### Which of the crystals that contain sodium meets a target band gap

Here the question is which of 9 crystals that contain sodium reaches a band gap of 4.5 eV, within 0.1 eV. We answer it by calculating one candidate after another with HSE06 in VASP. The table below collects the mean nearest-neighbour distance of every candidate, taken from earlier calculations.

```
candidate,structure,mean nearest-neighbour distance (Å)
Na2InH4O4F,P4/nmm,1.3598
NaCdF3,cubic perovskite,2.3779
Na2InH4IO4,P4/nmm,1.4497
Na2AlBSe4,I-4,2.3219
Na2LiSb,Heusler,3.1644
Na2ZnSnSe3S,Cm,2.5649
Na2CdSnSe3S,Cm,2.5608
Na3PSe4,I-43m,2.5053
KNaTa2O6,P4/mmm,2.1452
```

Earlier results for crystals that contain sodium show that those with a larger mean nearest-neighbour distance mostly have a smaller band gap, and this guides the choice of the next candidate. The first candidate is Na2CdSnSe3S, and its band gap is 1.9 eV. The value lies below the target, and Na2InH4IO4, with a smaller mean nearest-neighbour distance of 1.4497 Å, comes next. The calculation yields 4.4 eV. This meets the target of 4.5 eV, so this crystal is the one sought.